Screening crystals of space group C2 by Young's modulus

Which of 16 crystals of space group C2 has a Young's modulus of 148 GPa, within 10 GPa? The Young's modulus is calculated with PBE in the unnamed plane-wave code, one candidate at a time. For each candidate, the volume per atom was obtained in earlier calculations. The values are collected here.

```
candidate   volume per atom (Å³)
Sc2B2S5O                   17.61
Sc4AlGaN6                  10.74
LaYNb2O8                   13.46
Zn2Ge2As3P                 22.67
YScN2                      13.16
Y2Sc3AlN6                  12.25
YSc4InN6                   12.30
YScTa2O8                   11.91
Ge3SnF8                    18.93
SrAg4PbO4                  19.10
LaYTa2O8                   13.31
Sc2TaNbO8                  11.28
Si2GeSnO8                  16.26
Ta4As3P                    17.16
Zn2Ge2AsP3                 21.19
Sc4SeS2O3                  16.54
```

Earlier results for crystals of space group C2 show that those with a larger volume per atom mostly have a lower Young's modulus, and this guides the choice.

Starting with Zn2Ge2AsP3, the result is 113 GPa. Since the result is too low, we pick a crystal with a smaller volume per atom, namely Ge3SnF8 (18.93 Å³), and get 13 GPa. Moving to Ge3SnF8 took the value away from the target. Since volume per atom does not tell the whole story, the search continues. Since the result is too low, we pick a crystal with a smaller volume per atom, namely LaYNb2O8 (13.46 Å³), and get 89 GPa. Too low. A smaller volume per atom is needed, so Sc2TaNbO8 (11.28 Å³) is next, giving 145 GPa. That is within the tolerance, so this crystal is the answer, found after four runs.